Which of the crystals that contain sulfur meets an isotopically pure lattice thermal conductivity at 300 K target

Aim: among 11 crystals that contain sulfur, find one with an isotopically pure lattice thermal conductivity at 300 K of 81 W/(m K), within 3 W/(m K). Candidates are calculated one by one with PET-OMAD-S+D3(BJ) in UPET.

The table gives the known mean atomic mass of each candidate.

<table>
<tr><th>candidate</th><th>structure</th><th>mean atomic mass (u)</th></tr>
<tr><td>MgZnHgS3</td><td>P3m1</td><td>64.41</td></tr>
<tr><td>SrS</td><td>rock salt</td><td>59.84</td></tr>
<tr><td>Mg8Se5S3</td><td>I4/mmm</td><td>42.84</td></tr>
<tr><td>La2SO2</td><td>P-3m1</td><td>68.38</td></tr>
<tr><td>Mg2SiS4</td><td>spinel</td><td>29.28</td></tr>
<tr><td>MgCdS2</td><td>P3m1</td><td>50.21</td></tr>
<tr><td>Mg4Se3S</td><td>Pm-3m</td><td>45.77</td></tr>
<tr><td>ZnS</td><td>zinc blende</td><td>48.72</td></tr>
<tr><td>FeS2</td><td>Pnnm</td><td>39.99</td></tr>
<tr><td>MgZn5S6</td><td>Pmm2</td><td>45.30</td></tr>
<tr><td>Be2SeS</td><td>I-42d</td><td>32.26</td></tr>
</table>

Guide for the search: in crystals that contain sulfur, earlier results pair a higher mean atomic mass mostly with a lower isotopically pure lattice thermal conductivity at 300 K.

First run on Be2SeS: 90 W/(m K). Since the value is above the target, Mg8Se5S3 follows, with its higher mean atomic mass of 42.84 u. It gives 9 W/(m K). Since the value is below the target, FeS2 follows, with its lower mean atomic mass of 39.99 u. It gives 79 W/(m K). This crystal is the one sought. Search complete.